# Screening crystals of space group P-6m2 that contain molybdenum by maximum zone-centre phonon frequency without LO shift

This section describes a search over 8 crystals of space group P-6m2 that contain molybdenum. The target is a maximum zone-centre phonon frequency without LO shift of 181.8 cm⁻¹, with a tolerance of 20.0 cm⁻¹, and each maximum zone-centre phonon frequency without LO shift is computed with MACE-MPA-0 in MACE, one candidate at a time.

We start from the known mean atomic mass of each candidate, listed here.

```
candidate,mean atomic mass (u)
TaNb2MoP4,73.33
Ni4WMo3,88.31
NbCrMo2N4,49.10
Cr6CoMo,58.36
W2MoN3,84.28
TaMoC2,75.23
TaCo4Mo,85.44
Ru4WMo3,109.50
```

In crystals of space group P-6m2 that contain molybdenum, as earlier results show, the maximum zone-centre phonon frequency without LO shift mostly decreases as the mean atomic mass becomes higher. This served as our guide in the search.

1. Our first candidate, Cr6CoMo, gives a maximum zone-centre phonon frequency without LO shift of 209.2 cm⁻¹.
2. Too high, so we move to a higher mean atomic mass. The candidate TaNb2MoP4 has 73.33 u and gives 287.2 cm⁻¹.
3. Against expectation, TaNb2MoP4 took us further from the target. The mean atomic mass is clearly not the only factor, so we keep searching. Since the value is too high, the next choice is W2MoN3, with a higher mean atomic mass of 84.28 u. Its result is 581.6 cm⁻¹.
4. Here the result for W2MoN3 went against the trend in mean atomic mass, moving away from the target. We take this into account and continue. Since the value is too high, the next choice is Ru4WMo3, with a higher mean atomic mass of 109.50 u. Its result is 166.8 cm⁻¹.

That matches the target of 181.8 cm⁻¹, and the search stops after four runs.